The search ran over 10 crystals of space group R3, looking for an effective hole mass of 1.872 mₑ within 0.100 mₑ. Candidates were calculated one after another with PBE in Quantum ESPRESSO 7.5.

The table below gave the minimum direct gap for every candidate, taken from earlier calculations.

| candidate | minimum direct gap (eV) |
|---|---|
| LuScAl2O6 | 4.79 |
| Al5InN6 | 2.81 |
| CaSc2TiO6 | 3.47 |
| CaSc2ZrO6 | 4.39 |
| MgZn5O6 | 1.16 |
| LiNb2HO6 | 3.27 |
| CaSc2HfO6 | 4.55 |
| LaGa2BiO6 | 3.20 |
| CsNaPb2F6 | 3.96 |
| Li2TaAsO6 | 3.03 |

The choice was guided by earlier results for crystals of space group R3, where those with a larger minimum direct gap mostly also had a larger effective hole mass.

Our first calculation was for Al5InN6 and gave an effective hole mass of 0.891 mₑ.

To bring the value up, the next pick had a larger minimum direct gap. It was CaSc2TiO6, whose minimum direct gap was 3.47 eV, and the result was 2.024 mₑ.

From the last two results, a straight line gave about 3.38 eV as the minimum direct gap to aim for. Among the remaining crystals LiNb2HO6 was closest, at 3.27 eV, and it gave 1.828 mₑ.

This was the crystal we wanted, so we stopped there.